**Identification of a crystal with a specified effective hole mass among crystals that contain cadmium**

From a set of 9 crystals that contain cadmium, a crystal with an effective hole mass of 0.213 mₑ, within 0.040 mₑ, is to be found by successive PBEsol calculations with Quantum ESPRESSO. For each candidate, the band gap obtained in earlier calculations is summarised in the table below.

```
candidate     structure  band gap (eV)
ZnCdCl4             I-4           3.48
Mg2ZnCdSe2S2       Cmm2           1.81
Li2CdGeS4        Pmn2_1           2.30
ZnCd3Se4           Pmm2           0.55
ZnCd2HgS4         P-4m2           0.63
Mg2ZnCdS4          P4mm           0.59
Mg4Cd3O7           Imm2           1.16
Cd5Se2S3          I-4m2           0.68
Be3CdSeS3          P3m1           2.06
```

The choice of candidates is guided by earlier results for crystals that contain cadmium, in which those with a larger band gap mostly show a larger effective hole mass. The search begins with ZnCd3Se4, for which an effective hole mass of 0.146 mₑ is calculated. Since this result is too low, a crystal with a larger band gap is selected next: Cd5Se2S3, with 0.68 eV, which gives 0.217 mₑ. This result is within the tolerance, so this crystal was identified as the one sought.